**The density of La2CoPdSi4 (Amm2) as a function of pressure: locating the target**

The question for La2CoPdSi4 (Amm2) is at which pressure its density reaches 6.62 g/cm³, within 0.04 g/cm³. We are answering it with PBEsol calculations in CP2K. We can carry out the calculations at 0, 4, 8 and 16 GPa, and at no other settings.

Starting from 0 GPa, we get 6.18 g/cm³. Our current value is too low, and pressure raises the density. That tells us which side to search, so the next setting was 4 GPa, giving 6.41 g/cm³. Drawing a straight line through the last two results puts the target near 7.7 GPa. We ran the closest available setting, 8 GPa, and got 6.61 g/cm³. That result falls inside the tolerance, which completes the search.